Search over pressure for Ge4TeSeS2 (I-4m2): the density should come to 5.43 g/cm³ within 0.03 g/cm³. Calculations: PBE, GPAW 26.7.0. Runs are limited to 0, 2, 4 and 8 GPa.

Initial setting 0 GPa gives 5.17 g/cm³. Current value: too low. It is known that pressure raises the density. This points to 4 GPa as the next setting, and it gives 5.50 g/cm³.

Runs at 0 GPa and 4 GPa enclose the target. The run at 2 GPa in between gives 5.34 g/cm³. The target of 5.43 g/cm³ falls between the results of two adjacent settings, 2 GPa and 4 GPa. Both miss the tolerance, so the search stops without a match. The best available is 4 GPa at 5.50 g/cm³. A linear estimate places the target at about 3.1 GPa.